Using the unnamed code with PBEsol, we search for the isotropic strain giving BN (P6_3/mmc) a pressure of −15.80 GPa, within 0.70 GPa. Only the settings +0.6, +1.2, +1.8, +2.4 and +3 % are available for runs.

First, at +0.6 %: −4.43 GPa. It is known that compressing the lattice raises the pressure. As the current value is too high, the search moves to +1.2 % and obtains −8.55 GPa. Next, a linear estimate: about +2.26 %. The nearest available setting is +2.4 %, and it gives −15.94 GPa. This lies within the tolerance of the target, so the search ends after three runs.

Below is every run from this study, in chronological order.

| strain (%) | pressure (GPa) |
|---|---|
| 0.6 | −4.43 |
| 1.2 | −8.55 |
| 2.4 | −15.94 |